The following runs, performed with PBEsol in Quantum ESPRESSO, seek the pressure that brings the lattice parameter a of LaS (rock salt) to 5.7216 Å, with a tolerance of 0.0060 Å. Calculations are available only at the following settings: 0, 1.5, 3, 4.5 and 6 GPa.

At 0 GPa, the initial calculation yields 5.8062 Å. So far the result is too high. It is known that pressure usually shortens the lattice parameters. The search therefore moves to 1.5 GPa, which yields 5.7753 Å.

Linear estimation from the two latest results suggests a setting of about 4.1 GPa. The nearest one available, 4.5 GPa, returns 5.7194 Å. This is close enough to the target of 5.7216 Å to satisfy the tolerance. The search therefore ends, having required three runs.